## Locating a target Young's modulus among crystals that contain thallium

A Young's modulus of 30.3 GPa, within 2.0 GPa, is sought among 10 crystals that contain thallium, calculating the candidates one by one with PET-OMAD-S in UPET. Earlier calculations give the mean nearest-neighbour distance of each candidate, as listed in the table below.

| candidate | mean nearest-neighbour distance (Å) |
|---|---|
| Tl2Bi2TeSe3 (Cm) | 3.015 |
| Tl2IBr (P4/mmm) | 3.366 |
| SrTl (CsCl type) | 3.488 |
| AlTlHgTe4 (I-4) | 2.702 |
| CaTl (CsCl type) | 3.313 |
| Sc3TlB (Pm-3m) | 2.505 |
| TlSbTe2 (R-3m) | 3.131 |
| MgTl (CsCl type) | 3.127 |
| Y3Zn2Tl (P-3m1) | 3.039 |
| TlBiTeSe (R3m) | 3.054 |

Since earlier results for crystals that contain thallium mostly pair a larger mean nearest-neighbour distance with a lower Young's modulus, the search is steered accordingly.

The calculation for Y3Zn2Tl, taken first, yields 73.2 GPa. Since the result is too high, SrTl is taken next, with its larger mean nearest-neighbour distance of 3.488 Å. It gives 29.0 GPa. The result meets the target of 30.3 GPa within the tolerance, so this is the crystal sought.